### Finding a crystal with the right Young's modulus among crystals that contain magnesium

Which of these 12 crystals that contain magnesium has a Young's modulus of 78.67 GPa, give or take 7.00 GPa? We go through them one by one, computing the Young's modulus with rigid-ion Morse in LAMMPS 22 Jul 2025.

Each candidate's volume per atom is already known from earlier calculations, and the table below lists them:

```
candidate	structure	volume per atom (Å³)
MgAl4CoO8	F-43m	9.4
MgZnSiO4	Cm	11.2
Mg3Zn2O5	R-3m	9.3
Mg4CoO5	Immm	9.5
MgGe2O5	Cmcm	10.8
Mg2Zn5O7	R3m	11.8
MgO	wurtzite	12.1
MgZnGe4O10	Amm2	10.7
MgZn3O4	P-43m	11.8
MgNi2O3	P-3m1	9.3
Mg2Zn3O5	I-4m2	11.8
Mg4SiGe2SnO12	P1	11.2
```

We lean on earlier results for crystals that contain magnesium here, which show that those with a larger volume per atom mostly have a lower Young's modulus. First up is MgAl4CoO8, which gives 216.91 GPa. The value lies above the target. A crystal with a larger volume per atom should help, so MgZnSiO4 (11.2 Å³) is next, giving 83.82 GPa. So this is the crystal we were looking for.